A screen of crystals that contain aluminium by band gap

To find a crystal with a band gap of 2.4 eV, within 0.2 eV, candidates from a set of 11 crystals that contain aluminium are calculated one by one. The calculations use G0W0@PBE in VASP. The geometries were not relaxed with the method used for the values here, but with PBE. Below, the candidates are listed with their mean atomic mass, which did not need to be calculated for the search.

\begin{tabular}{lrr}
\hline
candidate & structure & mean atomic mass (u) \\
\hline
Sc2AlGaO6 & Cm & 28.26 \\
AlGaIn2S6 & R3 & 51.87 \\
YAlGaN3 & Cm & 37.94 \\
Ba2NbAlO6 & P4/mmm & 49.05 \\
AlGaAsP & R3m & 50.65 \\
ScAlIn2O6 & P-6m2 & 39.76 \\
NaAlO2 & R-3m & 20.49 \\
Al2AsP & Pmc2\_1 & 39.96 \\
AlGa3As2P2 & Pm & 55.99 \\
AlIn2N3 & I-4m2 & 49.77 \\
AlAuAsCl & R3m & 83.58 \\
\hline
\end{tabular}

Within crystals that contain aluminium, previous results show an opposite trend between the two properties: as the mean atomic mass increases, the band gap mostly decreases. The next candidate is chosen with this in mind. First, Sc2AlGaO6 is calculated. Its band gap is 5.4 eV. Too high, so the next choice is AlGaIn2S6, whose mean atomic mass is higher (51.87 u). The result is 1.4 eV. A linear estimate from the last two results places the target near a mean atomic mass of 45.97 u. The closest remaining candidate is Ba2NbAlO6, at 49.05 u. It gives 1.9 eV. That is below the target. The next candidate therefore has a lower mean atomic mass: Al2AsP, at 39.96 u, which gives 2.4 eV. This crystal meets the target of 2.4 eV, which ends the search.